# Screening of crystals that contain vanadium for a target formation energy

Among 8 crystals that contain vanadium, the aim was to find one with a formation energy of -0.6952 eV/atom within 0.0400 eV/atom. The formation energy was calculated for one candidate at a time with PW91 in GPAW.

The table below gives the volume per atom for each candidate, as obtained in previous calculations.

```
candidate,volume per atom (Å³)
VGe3 (Pm-3n),16.651
Zr3VC4 (Pm-3m),12.092
VCr3Si4 (R3),12.466
VPb3 (Pm-3n),27.331
TaVC2 (P4/mmm),10.297
VSi3 (Pm-3n),13.674
VAl3 (I4/mmm),14.803
TiVC2 (P4/mmm),9.584
```

Among crystals that contain vanadium, earlier results showed that the formation energy was mostly higher where the volume per atom was larger, and candidates were chosen accordingly. Starting with VGe3, we obtained 0.2195 eV/atom. The next candidate, TiVC2, was chosen for its smaller volume per atom of 9.584 Å³, because the previous value was too high. It gave -0.6801 eV/atom. This matched the target of -0.6952 eV/atom within the tolerance, so this crystal was the one being looked for.